### A search of crystals of space group P4/mmm by effective hole mass

The question is which of 12 crystals of space group P4/mmm has an effective hole mass of 0.326 mₑ, within 0.040 mₑ. I calculated the effective hole mass for one candidate at a time, with LDA in GPAW 26.7.0. Earlier calculations give the band gap of each candidate. Here they are:

| candidate | band gap (eV) |
|---|---|
| Ca2TiSnO6 | 3.1 |
| Ca2TaAlO6 | 1.7 |
| Ca2ZrPbO6 | 2.4 |
| TaAlSn2O6 | 1.0 |
| ZrTiPb2O6 | 1.6 |
| RbKPb2Cl6 | 1.4 |
| Na3HI2 | 3.6 |
| CsPbBr2F | 1.4 |
| CaMgSe2 | 1.2 |
| Sr2SiGeO6 | 1.4 |
| CsPbBr2Cl | 1.1 |
| K2LiBiCl6 | 1.3 |

Earlier results tell us something about crystals of space group P4/mmm. When the band gap is larger, the effective hole mass is mostly larger too. I relied on that. I started with Na3HI2, which gives 1.265 mₑ. The result is above the target. I moved to a crystal with a smaller band gap, Ca2TaAlO6 with 1.7 eV. It comes out at 1.173 mₑ. The value is too high. Next came TaAlSn2O6, with a smaller band gap of 1.0 eV. That gives 0.324 mₑ. TaAlSn2O6 reaches 0.324 mₑ, close enough to 0.326 mₑ. It took three runs in total.